Problem: determine the biaxial strain in the (001) plane that gives CoNi2RuSi8 (P2/m) a density of 4.942 g/cm³ ± 0.010 g/cm³. Method: PBE, as run in VASP. Runs can be carried out at -2.4, -1.2, 0, +1.2 and +2.4 %, and at no other setting.

At 0 %, the starting point, the result is 5.083 g/cm³.

So far the value is too high. It is known that stretching a crystal usually lowers its density. The search therefore moves to +2.4 %, with the result 4.945 g/cm³.

Since this value is within the tolerance, no further run is needed. In total, the search took two runs.